## A search over crystals that contain chlorine for a chosen value of effective electron mass

The question is which of 11 crystals that contain chlorine reaches an effective electron mass of 0.47 mₑ, within 0.01 mₑ. We answer it by calculating one candidate after the other with WC in GPAW. We did not relax the structures with the same method: that step had already been done with r2SCAN. Earlier calculations give the following values of band gap for the candidates.

```
candidate,band gap (eV)
Cs2SnCl6 (Fm-3m),2.67
Bi4Se4I3Cl (Pm),1.41
Bi2Se2ICl (Pmn2_1),1.39
BiSeCl (Pnma),1.58
K2SnCl6 (Fm-3m),2.41
Tl2SnCl6 (Fm-3m),2.40
K2CdCl4 (I4/mmm),3.13
Cd4CCl4 (I4/mmm),0.39
Cs2CdCl4 (I4/mmm),3.03
CaCl2 (rutile),5.20
Tl2CdCl4 (I4/mmm),2.69
```

Earlier results for crystals that contain chlorine show that those with a larger band gap mostly have a larger effective electron mass. We use this to guide the choice. First we calculate Bi4Se4I3Cl and find 0.35 mₑ. This is too low, so we turn to a crystal with a larger band gap: Tl2SnCl6, whose band gap is 2.40 eV. It gives 0.47 mₑ. This crystal meets the requirement, which completes the search.